The question addressed here is at which strain along [110] under uniaxial stress the density of ZrO2 (P4_2/nmc) reaches 6.13 g/cm³, within 0.01 g/cm³. It is answered by PET-OMAD-S calculations in UPET. Runs can be performed at -0.75, 0, +0.75 and +1.5 % and at no other settings.

At 0 %, the first calculation yields 6.15 g/cm³. The current value is too high. It is known that stretching a crystal usually lowers its density. The search therefore moves to +0.75 %, which yields 6.13 g/cm³. This value meets the target of 6.13 g/cm³ within the tolerance, and no further run is needed.